Among 12 crystals that contain selenium, a crystal with a band gap of 1.299 eV (tolerance 0.080 eV) is sought. Candidates are calculated one after the other with r2SCAN using VASP. Earlier calculations have given the formation energy for every candidate. These values are collected below.

\begin{tabular}{lrr}
\hline
candidate & structure & formation energy (eV/atom) \\
\hline
CdPbTeSe & P3m1 & -0.4789 \\
Hg6TeSe3S2 & P3m1 & -0.1954 \\
Mg2TeSe & R3m & -1.2360 \\
In4TeSe2S & Cm & -0.5072 \\
MnPb3Te2Se2 & Pm & -0.5768 \\
Ga4TeSeS2 & Fmm2 & -0.4273 \\
Hg3PtTeSe3 & P4/mmm & -0.0022 \\
HfCoCu2Se4 & I-42m & -0.6223 \\
NaBiSe2 & R-3m & -0.8559 \\
InCdAgSe3 & Cm & -0.5881 \\
Rb2Pt3Se4 & Fmmm & -0.8009 \\
Zr4Se7S & C2 & -1.2718 \\
\hline
\end{tabular}

In earlier results for crystals that contain selenium, the formation energy and the band gap mostly change in opposite directions: a higher formation energy is accompanied by a smaller band gap. The choice of candidates follows this trend. The first candidate is MnPb3Te2Se2, and its band gap comes out as 0.760 eV. Too low a value calls for a lower formation energy, and Rb2Pt3Se4, with -0.8009 eV/atom, is calculated next, yielding 1.255 eV. The search is ended here, since this crystal is the one sought. It was found after two runs.